We determine the strain along [100] under uniaxial stress at which the density of W2TeO9 (Cmmm) reaches 5.85 g/cm³ to within 0.01 g/cm³, using PET-OMat-S calculations performed with UPET. The set of settings at which runs were possible comprises -3.6, -2.4, -1.2 and 0 % and no others.

The search starts at -1.2 % and returns 5.80 g/cm³. The value obtained so far is too low. Since stretching a crystal usually lowers its density, the next run used -3.6 %, which gave 5.91 g/cm³. From a linear estimate through the last two points, the target is expected near -2.3 %. We therefore run at -2.4 %, the closest available setting, and obtain 5.85 g/cm³. This value lies within the tolerance, and the search therefore ends after three runs.